# Finding the strain along [001] under uniaxial stress that gives Fe3Co (Cmmm) a chosen density

For Fe3Co (Cmmm), the question is at which strain along [001] under uniaxial stress the density reaches 9.085 g/cm³, within 0.006 g/cm³. Calculations with LDA in VASP answer it one run at a time. The calculations can only be carried out at a fixed set of settings, namely -1.5, -0.75, 0, +0.75 and +1.5 %.

We begin at +0.75 %, which gives 8.991 g/cm³. With the current result too low, physics offers a clear hint: stretching a crystal usually lowers its density. Following that hint, the search moves to 0 %, which gives 9.022 g/cm³.

A linear estimate from the last two runs puts the target near -1.52 %. The nearest setting we can use is -1.5 %, and it yields 9.082 g/cm³. This is close enough to the target of 9.085 g/cm³, so the search stops after three runs.